Finding a prescribed minimum direct gap within crystals of three elements

The task is to find, among 12 crystals of three elements, a crystal whose minimum direct gap is 3.16 eV, with a tolerance of 0.20 eV. Each candidate is calculated in turn using r2SCAN in VASP. The geometries were not relaxed with the method used here but beforehand with PBEsol.

The mean atomic mass is already known for every candidate and is listed in the table below.

```
candidate,structure,mean atomic mass (u)
FeTeS,Pmn2_1,71.8
Ag2GeS3,Cmc2_1,64.1
Sc2GaN3,I4/mmm,33.6
ZnBeSe2,R3m,58.1
MgTa2O6,P4_2/mnm,53.6
Sc3GaN4,Cmmm,32.6
SiGeO4,P321,27.5
Al5GaP6,P31m,32.5
Mg2TiO4,Imma,22.9
SrCdF4,P4/mmm,46.0
MgBeO2,P3m1,16.3
ScAl7N8,Cm,21.6
```

Earlier results for crystals of three elements show that those with a higher mean atomic mass mostly have a smaller minimum direct gap. This guides the choice of the next candidate. We start with Sc2GaN3. Its minimum direct gap is 0.87 eV. Since the value falls short of the target, the next candidate should have a lower mean atomic mass. This is MgBeO2, at 16.3 u, which yields 5.33 eV. From the last two results, a straight line suggests a mean atomic mass of about 24.7 u. The remaining candidate closest to this is Mg2TiO4 (22.9 u), giving 3.18 eV. The result fits the target, so this is the crystal in question. In all, three runs were made.